The aim is to find the thickness of a film with (001) faces at which SrS (rock salt) has a minimum direct gap of 2.20 eV (tolerance 0.01 eV). Calculations were run with LDA in Quantum ESPRESSO 7.5. The available settings are limited to 8.9, 11.8, 14.8 and 17.7 Å.

Starting at 14.8 Å, the value obtained is 2.16 eV.

This is too low, and a single run does not show which direction to take, so a second run is made at 8.9 Å. It gives 2.27 eV.

The target falls between 8.9 Å and 14.8 Å. A run at 11.8 Å, within that range, returns 2.20 eV.

With 2.20 eV at 11.8 Å, the condition is satisfied and the search ends after three runs.